Among 10 crystals that contain zirconium, I'm looking for one whose maximum zone-centre phonon frequency without LO shift comes to 464.82 cm⁻¹, within 20.00 cm⁻¹. Method: MACE-MPA-0 in MACE 0.3.16, one candidate per run.

Each candidate's mean atomic mass is already available. The list:

```
candidate    structure  mean atomic mass (u)
ZrS2            Pca2_1                 51.78
Zr2NiPtSi2      P2_1/m                 82.07
ZrTiGe2O6         I4mm                 38.03
BaZrAl2O6        I-42m                 37.85
Zr2HfNbO8         R-3m                 48.49
ZrHf2S6           Immm                 71.17
ZrNbWC3           P3m1                 67.33
BaSrZr2S6        P-6m2                 59.98
ZrHfNbPb3O9       P3m1                 75.21
Zr2Fe2AsI          R3m                 82.66
```

Among crystals that contain zirconium, a higher mean atomic mass has mostly gone with a lower maximum zone-centre phonon frequency without LO shift in earlier results, so the search uses that as a guide.

Candidate 1 is ZrHfNbPb3O9, with a maximum zone-centre phonon frequency without LO shift of 680.84 cm⁻¹. The result is above the target, so the next candidate should have a higher mean atomic mass. Zr2Fe2AsI has 82.66 u and comes out at 245.87 cm⁻¹. A straight line through the last two results puts the target at a mean atomic mass of about 78.91 u. Among the remaining candidates, Zr2NiPtSi2 comes nearest, at 82.07 u. It gives 351.77 cm⁻¹. Nothing found after three runs. The goal was 464.82 cm⁻¹, and the results point to a mean atomic mass somewhere between 75.21 u and 82.07 u. No candidate left to try sits in that range. The nearest value came from Zr2NiPtSi2, with 351.77 cm⁻¹.